**Search over pressure for a target lattice parameter a in Sr2TiSnO6 (P4/mmm)**

This search fixes the pressure for which Sr2TiSnO6 (P4/mmm) reaches a lattice parameter a of 5.5265 Å, give or take 0.0040 Å. Calculations: PET-OMAD-S, UPET 0.3.1. The setup allows runs at 0, 3, 6 and 9 GPa and at no other settings.

Starting point 3 GPa. Result: 5.5824 Å. The value so far is too high. Since pressure usually shortens the lattice parameters, the next run moves to 6 GPa, which gives 5.5530 Å. From the last two runs a straight line gives roughly 8.7 GPa. We take 9 GPa as the nearest setting. Result: 5.5254 Å. This meets the target of 5.5265 Å, so no further runs are needed.